Our aim was to tune the biaxial strain in the (010) plane until the minimum direct gap of Ge2SiN4 (P2_1/m) came within 0.020 eV of 2.715 eV. All runs were done in VASP 6.6.1 with PBEsol. For the crystal structures we relied on a previous relaxation done with PBE. Only the settings -2.4, -1.6, -0.8 and 0 % were possible for the runs.

At -2.4 %, the result is 2.989 eV. The value from the first run, at the extreme setting, was too high. With only one direction left to go, we moved on to -1.6 %. This run gave 2.870 eV. Drawing a straight line through the last two results puts the target near -0.56 %, so we ran the closest available setting, -0.8 %, and got 2.726 eV. That lies within the tolerance of the target, so no more runs are needed.